Locating the biaxial strain in the (10-10) plane at which CdS (wurtzite) reaches a set minimum direct gap

The question for CdS (wurtzite) is which biaxial strain in the (10-10) plane gives a minimum direct gap of 2.126 eV within 0.001 eV. Runs with HSE06@PBE in GPAW 26.7.0 settle it. The crystal structures had been relaxed with PBEsol before these calculations. We can run the calculation at -1, 0, +1 and +2 %, but not at any other setting.

The first run, at +2 %, gives 1.963 eV. Run one was made at the edge of the available settings. Its value was too low, which leaves settings on one side only. Setting +1 % comes next and gives 2.045 eV. From the last two runs, a linear estimate gives 0.0 %. At 0 %, the closest available setting, the result is 2.126 eV. That meets the target of 2.126 eV within the tolerance. The search ends after three runs.